We want to find, among 12 crystals of space group Cm, one whose band gap is 0.9 eV to within 0.2 eV. Each candidate is calculated in turn with HSE06 in VASP. The geometries used here come from an earlier relaxation with r2SCAN. For each candidate, the mean atomic mass is known in advance, as listed here.

```
candidate       mean atomic mass (u)
MgTiS3                         33.67
AlGaAsP                        50.65
Zn3Ga3SbAs2S3                  64.42
Mg3ScAl3In2O12                 29.54
Ga3InSbAs3                     83.81
YScAlN3                        33.81
MgTiSe3                        61.82
GaInN2                         53.14
Zn4TeSeS2                      66.53
MnCdS2                         57.87
Si3Sn5                         84.73
GaAl3N4                        25.84
```

Since earlier results for crystals of space group Cm show that a higher mean atomic mass mostly goes with a smaller band gap, this trend serves as a guide in the search. The search opens with Si3Sn5, whose band gap is 0.2 eV. Since the result is too low, we move to Ga3InSbAs3, whose mean atomic mass of 83.81 u is lower. Its result is 0.7 eV. That settles the search: this crystal is the one that was looked for.